### Data on H3C8NOF2 (P2_1/c): pressure and the resulting lattice parameter a

The aim is to find the pressure at which the lattice parameter a of H3C8NOF2 (P2_1/c) reaches 12.702 Å, to within 0.007 Å. The lattice parameter a is calculated with optPBE-vdW in VASP 6.6.1. Calculations are available only at the following settings: 0, 2, 4 and 6 GPa.

Starting at 0 GPa, the result is 12.799 Å. The next run uses 2 GPa and gives 12.749 Å. This choice follows from the value so far being too high, since pressure usually shortens the lattice parameters. A linear estimate from the last two runs puts the target at about 3.9 GPa. The closest setting available is 4 GPa, and it gives 12.703 Å. The result agrees with the target of 12.702 Å within the tolerance, so the search stops here.

Below, the runs set out above are listed in full, in the order in which they were made.

```
pressure (GPa)   a (Å)
0               12.799
2               12.749
4               12.703
```